Lattice parameter c of Zr2HfTiO8 (Amm2) as a function of pressure

We look for the pressure that brings the lattice parameter c of Zr2HfTiO8 (Amm2) to 10.49 Å (tolerance 0.03 Å), calculating with PBE in VASP 6.6.1. Runs are restricted to 0, 4, 8, 12 and 16 GPa, and no other settings can be requested.

We start at 0 GPa and obtain 10.55 Å. So far the result is too high. It is known that pressure usually shortens the lattice parameters, so 8 GPa is the next setting to try. It gives 10.30 Å. Between 0 GPa and 8 GPa lies the target, so we run at 4 GPa, which gives 10.41 Å. The closest result is 10.55 Å for 0 GPa, which is still outside the tolerance. Its neighbour setting gives a result on the other side of 10.49 Å, so the target lies between 0 GPa and 4 GPa. A straight line through both results crosses the target at about 1.7 GPa.